Finding the pressure that gives Ga2TeS2 (I4_1md) a chosen band gap

Problem: find the pressure for which the calculated band gap of Ga2TeS2 (I4_1md) lies within 0.020 eV of 1.781 eV. Method: PBEsol, in GPAW 26.7.0. Only the following settings are available for runs: 0, 1, 2 and 4 GPa.

A first calculation at 4 GPa yields 1.583 eV. An initial calculation at the limit of the range gave a value below the target. Only settings in one direction are therefore left, and 1 GPa follows with 1.881 eV. If the value changes linearly, the target lies at about 2.0 GPa. So we take 2 GPa, the nearest setting, and find 1.781 eV. We have reached the target of 1.781 eV within the tolerance, which ends the search.